Selecting from crystals that contain zinc by target effective electron mass

Calculations with PBEsol in Quantum ESPRESSO are run on one candidate at a time to find which of 15 crystals that contain zinc has an effective electron mass of 0.31 mₑ, within 0.01 mₑ. The table sets out the band gap of every candidate, as known from earlier calculations.

```
candidate,structure,band gap (eV)
ZnSiN2,R-3m,2.23
Sc4ZnCdO8,F-43m,3.03
ZnSe,P6_3mc,1.26
MgZnCd3Te5,Cm,1.00
BaSrZn2S2O2,Amm2,2.25
Mg3ZnSi4P8,P1,1.53
ZnSiN2,Pna2_1,3.42
ZnCd3Se4,Cm,0.57
Cs2ZnCdO3,Pc,0.88
MgZnW2O8,P2,3.11
Ba2ZnB2O6,R-3m,3.69
Zn4Te3Se,P-4m2,1.07
Zn2SiO4,spinel,2.55
ZnBeS2,P-4m2,2.93
ZnCd2HgS4,P-4m2,0.63
```

For crystals that contain zinc, earlier data link a larger band gap to a larger effective electron mass in most cases, and this steers the selection. A first calculation, for ZnSe, gives 0.09 mₑ. The last result is too low, so a crystal with a larger band gap comes next: Mg3ZnSi4P8, at 1.53 eV. It gives 0.32 mₑ. Close enough to 0.31 mₑ, so this crystal is the one looked for.